The target is a minimum direct gap of 2.940 eV for Zr2HfTiO8 (P-1), with a tolerance of 0.007 eV. The setting varied is the biaxial strain in the (001) plane. Each run uses r2SCAN in VASP. Calculations could be carried out at -3, -1.5, 0, +1.5 and +3 % and at no other settings.

At -3 %, the calculation yields 2.982 eV.

Since the first setting lies at one end of the range, a result that is too high leaves only one side open. The search moves to 0 %. This run gives 2.924 eV.

A linear estimate from the last two points puts the target near -0.8 %. We run at -1.5 %, the closest setting available. The result is 2.958 eV.

Between -1.5 % and 0 % there is no further setting to try. The target of 2.940 eV falls between their results, yet neither is close enough. Of the two, 0 % comes closest with 2.924 eV. A straight line through both results crosses the target at roughly -0.7 %.

The following table repeats each run from the text above in sequence.

```
strain (%)  minimum direct gap (eV)
-3                            2.982
0                             2.924
-1.5                          2.958
```